Search over thickness of a film with (11-20) faces for a prescribed mean nearest-neighbour distance in AgW2 (CdI2 type)

Calculations with PBE in VASP 6.6.1 were used to find the thickness of a film with (11-20) faces that brings the mean nearest-neighbour distance of AgW2 (CdI2 type) to 2.6641 Å within 0.0010 Å. Within this data set, the setting takes the values 4.6, 6.9, 9.3 and 11.6 Å only.

Starting at 9.3 Å, the calculation gives 2.6602 Å. The result lies below the target. A second run at 4.6 Å, needed to establish the direction, gives 2.5956 Å.

The last step went in the wrong direction, so the next run was made on the other side, at 11.6 Å. It gives 2.6636 Å. The deviation from the target of 2.6641 Å is within the tolerance, and the search ends after three runs.